Exercise: which of 14 films with (110) faces has an electron affinity of 3.832 eV, within 0.070 eV? The electron affinity is calculated with PBE in GPAW, one candidate at a time.

Each candidate's band gap is known from earlier calculations and is shown in the table.

| candidate | crystal structure | film | band gap (eV) |
|---|---|---|---|
| Cs2SnI4Br2(110) | Imm2 | 6.9 Å | 0.91 |
| Na4H3F(110) | P4/mmm | 4.8 Å | 3.28 |
| Tl2AsP(110) | – | 9 Å, P at the surface | 0.36 |
| ScPO4(110) | I4_1/amd | 9.4 Å | 4.10 |
| CuCl(110) | zinc blende | 7.7 Å | 1.72 |
| SrCa2BiP(110) | P4/mmm | 9.2 Å | 0.20 |
| SiSn(110) | zinc blende | 4.3 Å, H-capped | 1.89 |
| ZrGeTe4(110) | Cmc2_1 | 3.8 Å | 1.18 |
| GaSb(110) | zinc blende | 13.2 Å | 0.42 |
| InAs(110) | zinc blende | 10.8 Å | 0.59 |
| Ga3B2N5(110) | – | 8 Å, B at the surface | 1.01 |
| GaP(110) | zinc blende | 15.6 Å | 1.22 |
| Hg3TeSe2(110) | – | 7 Å, Se at the surface | 0.53 |
| PbSnS2(110) | Pmc2_1 | 14.8 Å | 1.24 |

What do earlier results tell us? For films with (110) faces, the electron affinity is mostly smaller when the band gap is larger. We pick candidates with this in mind.

For PbSnS2(110), the first candidate, we get 3.424 eV. The result lies below the target. So we turn to Cs2SnI4Br2(110), which has a smaller band gap of 0.91 eV. Its value is 4.899 eV. A straight line through the last two results puts the target at a band gap of about 1.15 eV. Of the crystals left, ZrGeTe4(110) comes nearest, with 1.18 eV. It gives 3.866 eV. So this is the crystal we wanted. The search took three runs.